Search over thickness of a film with (11-20) faces for a prescribed minimum direct gap of ZnCdSe2 (R3m)

The question is at which thickness of a film with (11-20) faces the minimum direct gap of ZnCdSe2 (R3m) equals 1.288 eV, to within 0.050 eV. It is answered by PBE calculations carried out in the unnamed code. Runs are available only at the following settings: 4.2, 8.4, 12.6 and 16.8 Å.

First run: setting 4.2 Å, result 2.089 eV.
First run: boundary setting, value too high. Consequently only one direction is open. The next run, with 12.6 Å, returns 1.315 eV.
This meets the target: at 12.6 Å the value is 1.315 eV. The search used two runs.